# Target density of TaNbW2C2N2 (Pmm2): determination of the biaxial strain in the (001) plane

At which biaxial strain in the (001) plane does the density of TaNbW2C2N2 (Pmm2) reach 12.88 g/cm³, within 0.04 g/cm³? Calculations with r2SCAN in VASP answer this. Runs can be performed at 0, +1.5, +3 and +4.5 % and at no other setting.

Starting at 0 % gives 13.50 g/cm³. Because stretching a crystal usually lowers its density, a value that is too high calls for a move to +1.5 %. That setting gives 13.21 g/cm³. A straight line through the last two runs reaches the target at about +3.2 %. The nearest available setting, +3 %, gives 12.91 g/cm³. The result is within the tolerance, so the search stops here, after three runs.